We search 12 films with (001) faces for a maximum atomic spin moment of 1.29 μB, within 0.07 μB, calculating one candidate at a time with revPBE in SIESTA. The structures used here had been relaxed with PBE in a previous step. For each candidate, the density of states near the Fermi level from earlier calculations is given in the table.

| candidate | crystal structure | film | DOS within 0.2 eV of the Fermi level (states/eV per atom) |
|---|---|---|---|
| Mn3CoB4(001) | – | 8 Å, Co at the surface | 0.608 |
| Mn3CrB4(001) | – | 8 Å, Cr at the surface | 0.667 |
| Mn2AlSb(001) | P2_1 | 14.8 Å | 0.650 |
| Co(001) | fcc | 3.5 Å | 1.146 |
| Fe4Ni(001) | I4/mmm | 7.1 Å | 1.296 |
| Mn3FeB4(001) | – | 8 Å, Fe at the surface | 0.620 |
| HfFe2Ni2As2(001) | – | 8 Å, Fe at the surface | 0.940 |
| MnB(001) | – | 8 Å, Mn at the surface | 0.676 |
| HfCo2Ni2As2(001) | – | 8 Å, Co at the surface | 1.050 |
| VO2(001) | C2/m | 12.3 Å | 0.439 |
| TiVSi4(001) | P2/c | 6.1 Å | 0.613 |
| TaVWSi6(001) | – | 13 Å, V at the surface | 0.554 |

For films with (001) faces, earlier results indicate that the maximum atomic spin moment is mostly larger where the density of states near the Fermi level is higher. The choice of candidates follows this.

For the first candidate, Mn2AlSb(001), the maximum atomic spin moment comes out as 3.67 μB. Being above the target, this calls for a lower density of states near the Fermi level. VO2(001), at 0.439 states/eV per atom, gives 1.32 μB. This crystal meets the target of 1.29 μB within the tolerance, and the search stops.